A crystal with a chosen minimum direct gap among crystals of space group R3m that contain sulfur

Finding which of the 13 crystals of space group R3m that contain sulfur has a minimum direct gap of 2.35 eV, within 0.08 eV, meant calculating the candidates one after the other, which I did with HSE06@PBE in GPAW. The crystal structures themselves had been relaxed beforehand with PBEsol. For every candidate the mean atomic mass was already available, as the table below shows.

| candidate | mean atomic mass (u) |
|---|---|
| ZrSnS3 | 61 |
| BeHgS2 | 68 |
| LiSbSO | 44 |
| ZnAlPS | 39 |
| ZnInPS | 61 |
| Al8C4S3O | 24 |
| ZnSiCS | 34 |
| Be3CdSe3S | 51 |
| ZnHgSeS | 94 |
| ZnGaPS | 50 |
| InAgS2 | 72 |
| SnPbTeS | 121 |
| Al2CS | 25 |

Among crystals of space group R3m that contain sulfur, a higher mean atomic mass has mostly gone with a smaller minimum direct gap in earlier results, which helped decide which candidate to try.

The search began with ZnGaPS, at 2.78 eV.

Being too high, the result pointed to a crystal with a higher mean atomic mass. That was ZrSnS3, at 61 u, with a result of 2.36 eV.

This is therefore the crystal the search was meant to find, reached after two runs.